This search looks for the biaxial strain in the (001) plane that gives GaInSe2 (P4/mmm) a density of 6.284 g/cm³, within 0.020 g/cm³. All runs use PBEsol in GPAW. The choice is limited to 0, +1.5, +3 and +4.5 %. Runs at other settings are not possible.

The first run is at 0 %. It gives 6.363 g/cm³.

Stretching a crystal usually lowers its density. The value so far is too high. So +3 % is tried next. It gives 6.157 g/cm³.

The last two points on a straight line give about +1.2 % for the target. The run goes to +1.5 %, the nearest option, and gives 6.281 g/cm³.

The value is within the tolerance. The target was 6.284 g/cm³. Runs made: three runs.